For Al3BN4 (P3m1), the pressure is adjusted until the calculated density lies within 0.004 g/cm³ of 3.250 g/cm³. All runs use PBE in VASP 6.6.1. Runs can be performed at 0, 2, 4 and 6 GPa, and at no other setting.

Run 1: at 0 GPa, result 3.217 g/cm³. Present result: too low. Relevant relation: pressure raises the density. Next setting: 4 GPa. Result at 4 GPa: 3.277 g/cm³. A straight line through the last two runs reaches the target at about 2.2 GPa. The nearest available setting is 2 GPa, which gives 3.248 g/cm³. The tolerance is met, and no further runs are needed. The search took three runs.